Using PBEsol in VASP 6.6.1, runs at several settings of the biaxial strain in the (0001) plane are made until the strain normal to the plane of Zn3CdO4 (R3m) lies within 0.10 % of 0.61 %. Calculations are available only at -1.5, -0.75, +0.75 and +1.5 %.

A first calculation at +1.5 % gives -1.27 %. The value so far is too low. Since a crystal that is stretched in a plane usually gets thinner across it, the next setting is -0.75 %, which gives 0.64 %. The result lies within the tolerance, so the search stops here.